The aim is to find the strain along [111] under uniaxial stress at which SrTiO3 (cubic perovskite) has a mean nearest-neighbour distance of 2.0818 Å, to within 0.0005 Å. Runs are made with LDA in Quantum ESPRESSO. The available settings are -1.2, 0, +1.2 and +2.4 %. Runs at other values are not possible.

The first run, at 0 %, gives 2.0887 Å. The value so far is too high. Since stretching a crystal usually moves its atoms apart, the next setting should lie on the side that corrects this, so the next run uses -1.2 %. It gives 2.0819 Å. Since this lies within the tolerance, the setting is accepted and the search ends.